This section searches 13 crystals of space group R3 that contain germanium for a volume per atom of 14.0 Å³, with a tolerance of 0.2 Å³. The volume per atom of each candidate is computed in turn with MACE 0.3.16 at the MACE-MPA-0 level. The following table gives the known mean atomic mass of every candidate.

```
candidate      mean atomic mass (u)
Ni3PtGe4                      82.71
Cu4SiGeSn2O12                 39.22
CoNi3Ge4                      65.69
GaCo4Ge3                      65.42
Zn4SiGeSn2O12                 39.58
Mg2WGeO6                      40.11
Zn4Si3GeO12                   30.52
Co4SiGe3                      60.21
Zr3Ge3N8                      43.12
Si5Ge2PbC4                    45.08
Pt4SiGe3                     128.29
Na2GeTeO6                     34.22
Mg2TiGeSe6                    64.29
```

For crystals of space group R3 that contain germanium, earlier results indicate that the volume per atom is mostly larger when the mean atomic mass is higher. This rule guided the next choice.

The search begins with Mg2WGeO6, which gives 11.7 Å³. The value is under the target. Next is Co4SiGe3, whose mean atomic mass is higher, at 60.21 u. The result is 12.0 Å³. The result is too low, so a crystal with a higher mean atomic mass is chosen next: Ni3PtGe4, with 82.71 u. It gives 13.9 Å³. With this result the search is complete: this crystal is the one required.